Candidates: 10 crystals that contain fluorine. Target: a band gap of 7.1 eV, within 0.2 eV. Method PBE+D3(BJ), code CP2K, one candidate per run. Each candidate's mean atomic mass is available in advance, as listed here.

```
candidate         structure  mean atomic mass (u)
CsMgF3     cubic perovskite                  42.8
PbBrF                P4/nmm                 102.0
AgF2                 rutile                  48.6
RbK3Cl2F2                Pm                  39.0
CaF2               fluorite                  26.0
NaAuF4               I4/mcm                  49.3
CuSbBr2F2            Pmn2_1                  63.9
CsCaF3     cubic perovskite                  46.0
RbF               rock salt                  52.2
SrCaF4               P4/nmm                  33.9
```

Trend from earlier results, limited to crystals that contain fluorine: higher mean atomic mass, mostly smaller band gap. Candidates are picked accordingly.

The first candidate is PbBrF, with a calculated band gap of 2.6 eV. The value is below the target, so CuSbBr2F2 comes next. Its mean atomic mass, 63.9 u, is lower, and its result is 0.8 eV. CuSbBr2F2 does not follow the rule of thumb: its result moved away from the target. Other factors besides mean atomic mass play a part. Since the value is below the target, a candidate with a lower mean atomic mass follows: CaF2, at 26.0 u. Result: 7.2 eV. This is the crystal that was looked for, after three runs.